The effective electron mass of GeSe2 (I-42d) as a function of pressure

At which pressure does the effective electron mass of GeSe2 (I-42d) reach 0.507 mₑ, within 0.020 mₑ? We answered this with calculations using HSE06 in the unnamed code. Calculations are available only at 0, 2, 4, 6 and 8 GPa, so the answer is limited to these settings.

We started at 8 GPa, which gives 0.336 mₑ. With the first run at an extreme setting giving too low a value, there was only one way to go, and 4 GPa was run next, giving 0.399 mₑ. The change was in the right direction but too small, and the next run, at 0 GPa, goes further. It gives 0.665 mₑ. The last two runs, joined by a straight line, suggest roughly 2.4 GPa, and the nearest setting we could use, 2 GPa, yields 0.509 mₑ. This lies within the tolerance around the target of 0.507 mₑ, so the search ends after four runs.